# A screen of gallium vacancies by defect formation energy

Among 13 gallium vacancies, the question is which has a defect formation energy of 2.025 eV, within 0.300 eV. To answer it, candidates are calculated in turn with SevenNet-l3i5 in SevenNet.

For each candidate, the outward shift of the neighbours is already known from previous calculations:

| candidate | crystal structure | defect | mean outward shift of neighbours (Å) |
|---|---|---|---|
| AlGa3O6 | Cm | Ga vacancy (site 1 of 3), cell of 29 atoms | 0.198 |
| Ti4AlGaC2 | P-6m2 | Ga vacancy, cell of 31 atoms | 0.008 |
| TiGa2O5 | C2/c | Ga vacancy, cell of 31 atoms | 0.205 |
| Ga3AlAs4 | Cm | Ga vacancy (site 1 of 3), cell of 31 atoms | -0.265 |
| Al3Ga2As2P3 | Cm | Ga vacancy (next to 2 As and 2 P), cell of 29 atoms | -0.247 |
| Ga7Pd3 | Im-3m | Ga vacancy (4-fold site), cell of 39 atoms | 0.088 |
| LuGaO3 | Cm | Ga vacancy (4-fold site), cell of 29 atoms | 0.293 |
| Al3Ga2As5 | R3m | Ga vacancy (site 1 of 2), cell of 29 atoms | -0.249 |
| Ga3B4As7 | R3m | Ga vacancy (site 1 of 3), cell of 41 atoms | -0.235 |
| Ga3InSb2As2 | Amm2 | Ga vacancy (site 1 of 2), cell of 31 atoms | -0.197 |
| AlGa4InN6 | P3m1 | Ga vacancy (site 1 of 4), cell of 35 atoms | 0.259 |
| AlGaInP3 | Cm | Ga vacancy, cell of 35 atoms | -0.178 |
| Al2GaSb3 | P3m1 | Ga vacancy, cell of 23 atoms | -0.221 |

Earlier data on gallium vacancies show a tendency that helps here. Those with a larger outward shift of the neighbours mostly also have a higher defect formation energy, and the next candidate is chosen accordingly. The search starts with the Ga vacancy in AlGaInP3, which gives 3.438 eV. That is too high, so the next candidate has a smaller outward shift of the neighbours: the Ga vacancy in Ga3AlAs4, with -0.265 Å. It gives 2.200 eV. With this result the search is complete, and this is the crystal that was looked for.